The mean nearest-neighbour distance of crystals of space group Pmma: locating a match

We look for a crystal with a mean nearest-neighbour distance of 2.50 Å within 0.04 Å among 10 crystals of space group Pmma. Each candidate gets its own r2SCAN calculation in GPAW 26.7.0. For each candidate, the mean atomic mass is already known:

| candidate | mean atomic mass (u) |
|---|---|
| Ti2SiGe | 49 |
| Si5Ge | 36 |
| InCu3O2 | 56 |
| TiNbSi4 | 42 |
| GeSn | 96 |
| Si3C | 24 |
| IrMoO5 | 53 |
| AlAg | 67 |
| AuTe2I | 145 |
| Li2BiSbS4 | 59 |

Earlier results for crystals of space group Pmma show that those with a higher mean atomic mass mostly have a larger mean nearest-neighbour distance. We use this to guide the choice. We start with Li2BiSbS4, which gives 2.67 Å. We need a lower mean atomic mass and take TiNbSi4, with 42 u. It returns 2.51 Å. The result satisfies the target 2.50 Å, so the search ends here. It takes two runs.